Matching a required Young's modulus within a set of crystals that contain barium

The task is to find which of 11 crystals that contain barium has a Young's modulus of 86.67 GPa, within 7.00 GPa. The Young's modulus is calculated with MACE-MPA-0 in MACE 0.3.16, one candidate at a time. For each candidate, the formation energy is already known from previous calculations, and the table below gathers them.

| candidate | structure | formation energy (eV/atom) |
|---|---|---|
| Ba2ZrTiO6 | P4/mmm | -3.2890 |
| Ba3HfTi2O9 | P-3m1 | -3.3185 |
| BaPd2P2 | I4/mmm | -0.7601 |
| BaCaSn2O6 | Fm-3m | -2.2687 |
| Ba2Zr4SnPbO12 | Amm2 | -2.9792 |
| Ba3Sn2B6O16 | P-1 | -2.5687 |
| Ba10Al10InSb | Pmm2 | -0.3538 |
| Ba4Se3O | Pm-3m | -2.0012 |
| Ba3Hf2PbO9 | P4/mmm | -2.9581 |
| PaBa2NdO6 | Fm-3m | -3.4008 |
| BaSrTa2O6 | Amm2 | -2.8107 |

For crystals that contain barium, previous results indicate that the formation energy and the Young's modulus tend to move in opposite directions, those with a higher formation energy mostly having a lower Young's modulus. We use this to pick candidates.

The search starts with Ba3HfTi2O9. Its Young's modulus is 246.86 GPa. Too high. Following the rule of thumb, we choose Ba10Al10InSb, whose formation energy of -0.3538 eV/atom is higher, and find 45.33 GPa. Joining the last two results by a straight line, we expect the target at a formation energy of about -0.9620 eV/atom. Among those left, BaPd2P2 (-0.7601 eV/atom) is nearest and gives 91.47 GPa. This crystal is therefore the one we were looking for.